This search looks for the share of In replaced by Ga at which InS (single layer) reaches a band gap of 2.812 eV, within 0.040 eV. I ran the calculations with HSE06@PBE in GPAW 26.7.0. Structural relaxation was done separately, with PBE, before these runs. Only the settings 0, 33.3, 50, 83.3 and 100 % are open to me for calculations.

The first run, at 100 %, gave 3.257 eV. Because the first result was too high at the extreme setting, only one side of the range is left to search. I took 50 % next and obtained 2.793 eV. With 2.793 eV at 50 %, the target of 2.812 eV is met after two runs. I estimate by interpolation that exactly 2.812 eV is reached at about 52.0 %.